This search aims to find which of 16 crystals of space group Pmm2 reaches a minimum direct gap of 2.14 eV, to within 0.10 eV. The calculations use PW91 in SIESTA, one crystal after another.

The table below gathers the volume per atom of each candidate, taken from earlier calculations.

```
candidate   volume per atom (Å³)
ZrTi2Pb3O9                  13.9
SrHgPBr                     30.7
ZrTi2SnO8                   11.0
Mg4TeSe2S                   28.2
LiScHf2O6                   14.0
SrHgPI                      34.5
Sr2NbBiO6                   17.6
SrSnS2                      26.8
BaZr2SnO6                   15.0
Sr2TiSnO6                   13.3
LiHf2InO6                   14.6
Cd4PTe2Br                   33.7
LiHf2GaO6                   13.9
BaSrHfTiO6                  13.7
HfTi2Pb3O9                  13.7
SrHfTiPbO6                  13.6
```

The choice is guided by a trend seen in earlier results for crystals of space group Pmm2: those with a larger volume per atom mostly have a smaller minimum direct gap.

First in line is ZrTi2SnO8, with a calculated minimum direct gap of 2.31 eV. That is too high, so the next candidate should have a larger volume per atom: Sr2TiSnO6, with 13.3 Å³. It gives 2.59 eV. Against expectation, Sr2TiSnO6 takes the value away from the target. The volume per atom alone cannot decide the matter, and the search goes on. Being too high, the result points towards a larger volume per atom, so Sr2NbBiO6 is tried next. Its volume per atom is 17.6 Å³, and it yields 2.05 eV. This is within the tolerance of the target value, so this crystal is the answer.